Among 11 crystals of three elements, one with a minimum direct gap of 2.807 eV is sought. The tolerance is 0.100 eV. Calculations run one by one with VASP and BEEF-vdW. The structures used here come from an earlier relaxation with HSE06. The following table lists each candidate with its mean atomic mass.

| candidate | structure | mean atomic mass (u) |
|---|---|---|
| Sr5TeSe4 | I4/m | 88.2 |
| Sr3SiO | Pnma | 61.4 |
| Pb2TeSe | C2/m | 155.2 |
| VTlF8 | Amm2 | 40.7 |
| SrZnO2 | Pnma | 46.2 |
| Ba3MoO6 | C2/m | 60.4 |
| Ba2HfSe4 | I4/mmm | 109.9 |
| KZnP | P6_3/mmc | 45.2 |
| In4AsP3 | R3m | 78.4 |
| BaMgF4 | Cmc2_1 | 39.6 |
| AlCuO2 | P6_3/mmc | 30.6 |

Among crystals of three elements, a higher mean atomic mass mostly goes with a smaller minimum direct gap. This rule comes from earlier results. It is used to pick the next candidate.

The calculation for VTlF8 comes first. Its minimum direct gap is 2.312 eV.

This is below the target. The next candidate should have a lower mean atomic mass. The choice is AlCuO2 (30.6 u), which gives 2.832 eV.

The calculation for AlCuO2 gives 2.832 eV. That meets the target of 2.807 eV. The search took two runs.